We want a Young's modulus of 50.95 GPa for FeSn2 (I4/mcm), within 0.30 GPa. The setting to change is the share of Sn replaced by Pb. All runs are SevenNet-l3i5 calculations in SevenNet. Only a fixed set of settings can be used. These are 25, 50, 75 and 100 %.

At 75 %, the first run gives 44.15 GPa.

Too low. With only one point, the direction is unclear. A run at 100 % gives 29.76 GPa.

We moved the wrong way. At 50 %, on the other side, we get 50.00 GPa.

The last step went the right way, but not far enough. So we go on to 25 %. It gives 51.53 GPa.

No setting meets the target. The target of 50.95 GPa lies between the results for 25 % and 50 %, which are neighbours. Neither result is within the tolerance. The closest is 25 %, with 51.53 GPa. A straight line between the two results reaches 50.95 GPa at about 34 %.